**Which of the crystals with the wurtzite structure has the wanted static permittivity**

The target was a static permittivity of 8.0, within 0.2. The candidates were 8 crystals with the wurtzite structure. I calculated one at a time, with PBE in Quantum ESPRESSO.

From earlier calculations, the candidates have the following band gaps.

| candidate | band gap (eV) |
|---|---|
| BeO | 7.5 |
| BN | 5.2 |
| AgI | 1.4 |
| BAs | 1.2 |
| LiI | 4.4 |
| MgTe | 2.4 |
| AlP | 2.0 |
| LiCl | 5.9 |

For crystals with the wurtzite structure, earlier results show a clear trend. A larger band gap usually means a lower static permittivity. So I picked candidates with that in mind. The first candidate was AlP. Its static permittivity came out at 10.4. That is too high, so I picked a crystal with a larger band gap: BN, at 5.2 eV. It gave 6.9. The last two results, on a straight line, call for a band gap near 4.2 eV. Among the remaining crystals, LiI is closest with 4.4 eV. Its result was 5.2. The result for LiI moved away from the target, against the rule of thumb. So band gap isn't all that counts. I carried on with the search. With the last value too low, MgTe is taken next, as its band gap (2.4 eV) is smaller. The calculation yields 8.0. That matches 8.0 within the tolerance. This is the one. It took four runs.